Finding the strain along [001] under uniaxial stress that gives Ca (I4/mmm) a target volume per atom

Here we search for the strain along [001] under uniaxial stress that brings the volume per atom of Ca (I4/mmm) to 42.041 Å³ within 0.008 Å³, using PBE in Quantum ESPRESSO. Keep in mind that runs are possible only at -2, -1, 0, +1 and +2 %.

We begin with 0 %, which gives 42.066 Å³.

The value so far is too high. Since stretching a crystal usually gives it more volume, the next run uses -1 %, which gives 42.041 Å³.

With this, we are within the tolerance of the target, and no further runs are needed.